Selecting from crystals of space group P-31m a crystal with a required longitudinal speed of sound

Out of 16 crystals of space group P-31m, I looked for one with a longitudinal speed of sound of 5.985 km/s, within 0.100 km/s. Each candidate was calculated in turn using PET-OMat-S in UPET 0.3.1. Earlier calculations give the mean nearest-neighbour distance for every candidate, as shown in the following table.

\begin{tabular}{lr}
\hline
candidate & mean nearest-neighbour distance (Å) \\
\hline
Fe2Ir7 & 2.66 \\
SrPt2O6 & 2.06 \\
Al6CoNi2 & 2.46 \\
SrPd2O6 & 2.04 \\
CdBi2O6 & 2.18 \\
CaAs2O6 & 1.93 \\
Ta6CN2 & 2.17 \\
Zr10CuAuSn6 & 2.88 \\
In2MoO6 & 2.00 \\
SrNi2O6 & 1.93 \\
Nb6C5N & 2.24 \\
CdAs2O6 & 1.92 \\
Nb6CN2 & 2.19 \\
CuAuSn2 & 2.74 \\
Zr10Pb7 & 2.96 \\
CdPb2Cl6 & 2.75 \\
\hline
\end{tabular}

For crystals of space group P-31m, earlier results suggest that a larger mean nearest-neighbour distance usually goes with a lower longitudinal speed of sound. This trend helped to decide which candidate to try next. The calculation for Ta6CN2, the first candidate, gives 5.396 km/s. As this is too low, a crystal with a smaller mean nearest-neighbour distance was needed, and SrPd2O6, at 2.04 Å, gives 5.045 km/s. The rule of thumb does not work for SrPd2O6, whose result moved away from the target. The mean nearest-neighbour distance is evidently not the whole story, and the search goes on. Since the result is too low, I moved to CdAs2O6, whose mean nearest-neighbour distance is smaller at 1.92 Å, and this gives 6.028 km/s. Since this is within the tolerance, the search ended here with the crystal that was being looked for, having needed three runs.